The question is which of the 8 crystals that contain silicon reaches a band gap of 5.057 eV within 0.200 eV. Each candidate gets its own calculation with HSE06 in VASP. The structures were relaxed with PBE before these calculations. The candidates and their known mean atomic mass are as follows:

| candidate | structure | mean atomic mass (u) |
|---|---|---|
| Mg2ZnSiO5 | Cmme | 25 |
| Si2GeSn | R3m | 62 |
| NaGaSi2O6 | C2/c | 24 |
| In2SiGeO7 | Cm | 40 |
| Si6GeSn5 | P3m1 | 70 |
| HfSiGeSnO8 | Cm | 44 |
| Sc2SiGeO7 | Cm | 28 |
| SiO2 | Fd-3m | 20 |

Among crystals that contain silicon, those with a higher mean atomic mass mostly have a smaller band gap. Earlier results show this. The search uses it.

The first candidate is SiO2. Its band gap comes out at 7.114 eV.

The result lies above the target. Next is Sc2SiGeO7, with a higher mean atomic mass of 28 u. It gives 6.368 eV.

The result is above the target, so a crystal with a higher mean atomic mass comes next. This is In2SiGeO7, with 40 u. Its result is 4.007 eV.

The expected range for the mean atomic mass is 28 u to 40 u. It follows from the results so far and the rule that guided the search. No untried candidate lies inside it. The closest result was In2SiGeO7's, at 4.007 eV. The search ends here.